### Setting the band gap of AlInAsP (P3m1) by varying the strain along [11-20] under uniaxial stress

At which strain along [11-20] under uniaxial stress does the band gap of AlInAsP (P3m1) come to 1.233 eV, within 0.010 eV? This question is answered here with HSE06@PBE calculations in GPAW. For the structures, I used geometries that had been relaxed earlier with PBE. Only the settings 0, +1.5, +3 and +4.5 % were available for the runs.

Starting at 0 %, the calculation returns 1.301 eV. Run one used an end setting and came out too high. That leaves settings on one side only. Next is +3 %, which gives 1.155 eV.

From a linear estimate based on the last two runs, the target should be reached at about +1.4 %. Running at the nearest available setting, +1.5 %, gives 1.230 eV. This is close enough to the target of 1.233 eV, so the search ended after three runs.